**Strain along [010] under uniaxial stress as a means of setting the mean nearest-neighbour distance of TiAl2 (Cmmm)**

Using the unnamed code at the PBE level, we search for the strain along [010] under uniaxial stress at which the mean nearest-neighbour distance of TiAl2 (Cmmm) equals 2.748 Å within 0.001 Å. In the present work, only the settings -1, 0, +1 and +2 % were accessible to calculation.

The first run, at 0 %, gives 2.732 Å.

The current value is too low. As stretching a crystal usually moves its atoms apart, the appropriate next setting is +2 %, for which the calculation returned 2.748 Å.

This falls within the tolerance, and the search is accordingly concluded.